# Tuning the density of Zn3Cd2Te4Se (R3m) through the pressure

To find the pressure at which Zn3Cd2Te4Se (R3m) attains a density of 5.776 g/cm³, within 0.010 g/cm³, we performed a series of r2SCAN calculations with VASP. Since runs are possible only at 0, 0.5, 1, 1.5 and 2 GPa, the answer is restricted to these values.

The search started from 0.5 GPa, which gives a value of 5.667 g/cm³. It is known that pressure raises the density. As the current result was too low, this pointed to 1.5 GPa as the next setting, and the run there gave 5.776 g/cm³. The result is thus within the tolerance, and the search concluded after two runs in total.